This section describes a search: at which pressure does the mean nearest-neighbour distance of MgZn3O4 (Cm) come to 1.959 Å, within 0.002 Å? The calculations were done with CHGNet 0.3.0, using the chgnet package. We can run the calculation at 0, 2.5, 5 and 7.5 GPa, and at no other setting.

A first run at 0 GPa yields 1.996 Å. The result so far is too high, and pressure usually brings the atoms closer together. On that basis the search continues with 5 GPa, which returns 1.970 Å. Drawing a straight line through the last two results, we expect the target at about 7.1 GPa. The nearest setting we can use is 7.5 GPa, and it gives 1.959 Å. That is close enough to the target of 1.959 Å, and the search stops after three runs.